This search runs through 9 crystals that contain tungsten to find a formation energy of -0.682 eV/atom, allowing 0.010 eV/atom. Calculations with r2SCAN+D3(BJ) in VASP are done for one crystal at a time. Values of the volume per atom from earlier calculations are given below for all candidates.

| candidate | structure | volume per atom (Å³) |
|---|---|---|
| TiWSe3S | P3m1 | 20.510 |
| TaWMo2S8 | Cm | 18.106 |
| Ta2W2TeSe7 | Cm | 21.946 |
| WSeS | Imm2 | 19.282 |
| NbW3S8 | Pm | 18.527 |
| TaWSe4 | P-3m1 | 21.353 |
| WMoS4 | Cm | 17.887 |
| NbWTe2S2 | Cm | 21.923 |
| WMo3S8 | Imm2 | 17.887 |

The choice is guided by earlier results for crystals that contain tungsten. In these, a larger volume per atom mostly accompanies a higher formation energy.

The search starts with WMoS4, which gives -1.019 eV/atom. This is too low, so a crystal with a larger volume per atom is next: TaWSe4, with 21.353 Å³. It gives -0.754 eV/atom. To raise the value, a candidate with a larger volume per atom is taken: Ta2W2TeSe7, at 21.946 Å³. The result is -0.676 eV/atom. The search is complete. This crystal is the one that was looked for.